What strain along [11-20] under uniaxial stress brings the band gap of WMoTe3S (P3m1) to 0.745 eV? We accept anything within 0.006 eV and find it with HSEsol calculations in VASP. These calculations use structures that were relaxed with a different method, rev-vdW-DF2. The settings we can run are -2, -1, 0, +1 and +2 %, and those are the only ones available to us.

A first run at +1 % gives 0.815 eV. The result is too high, and we need a second point to know which way to move. At -1 % we get 0.858 eV. We moved away from the target there. So the next run is on the other side, at +2 %, and gives 0.743 eV. That falls within the tolerance, so we are done. Between the runs, we can interpolate: exactly 0.745 eV would come at about +1.97 %.